Target maximum zone-centre phonon frequency without LO shift among crystals that contain strontium

Goal: a maximum zone-centre phonon frequency without LO shift of 993.3 cm⁻¹, within 30.0 cm⁻¹, among 13 crystals that contain strontium. One candidate per run, calculated with PET-OMAD-S in UPET. The table lists the volume per atom for each candidate, taken from earlier calculations.

| candidate | structure | volume per atom (Å³) |
|---|---|---|
| SrTl | CsCl type | 32.669 |
| SrPb3Se2S2 | R-3m | 27.470 |
| SrAs | P-62m | 29.895 |
| BaSrHf2S6 | P-6m2 | 23.704 |
| SrLi2Ta2S7 | I4/mmm | 19.731 |
| BaSr2TiWO8 | R3m | 15.533 |
| Sr2AlCdHg4 | R-3m | 24.379 |
| SrRu2P2 | I4/mmm | 17.701 |
| SrMg2 | P6_3/mmc | 30.421 |
| CsSr2AsI2 | P-6m2 | 39.252 |
| SrCuP | P6_3/mmc | 20.074 |
| BaSrSi4 | I-4m2 | 23.410 |
| SrTe2C2N2 | C2/c | 23.018 |

For crystals that contain strontium, the maximum zone-centre phonon frequency without LO shift is mostly lower where the volume per atom is larger, according to earlier results. The next candidate is chosen on this basis. Starting with SrAs, the result is 224.5 cm⁻¹. Too low. A candidate with a smaller volume per atom is next, SrLi2Ta2S7 (19.731 Å³), which gives 410.6 cm⁻¹. The result lies below the target, so the search moves to a smaller volume per atom. BaSr2TiWO8, at 15.533 Å³, gives 973.9 cm⁻¹. This is the crystal being looked for. The search ends after three runs.